We want the shear strain between [11-20] and [1-100] at which the band gap of Li8ZrO6 (R-3) reaches 4.92 eV, within 0.01 eV. PBEsol calculations in Quantum ESPRESSO 7.5 answer this. Our data set gives results at 0, +1.8, +3.6 and +5.4 % only.

The search starts at +1.8 %, with a result of 4.95 eV.

The value is too high. One run does not show which way to go, so we try +3.6 %. It gives 4.92 eV.

This is close enough. We end the search here.